YSc6InN8 (C2/m): the pressure required for a prescribed change in volume per atom

We sought the pressure at which the change in volume per atom of YSc6InN8 (C2/m) reaches −1.48 %, within 0.20 %, using PET-MAD-S 1.6 calculations in UPET 0.3.1. Runs can be carried out only at 3, 6, 9 and 12 GPa, with no intermediate settings.

We began at 12 GPa, which yields −5.64 %. With the first run placed at one end of the range of settings and its result too low, all remaining candidates lie on a single side. Among them, 9 GPa comes next, and it gives −4.39 %. From a straight line through the last two points, the target should lie at roughly 2.0 GPa. The run at 3 GPa, the nearest setting available, yields −1.59 %. The result lies close enough to −1.48 % to fall within the tolerance, and no further runs are needed.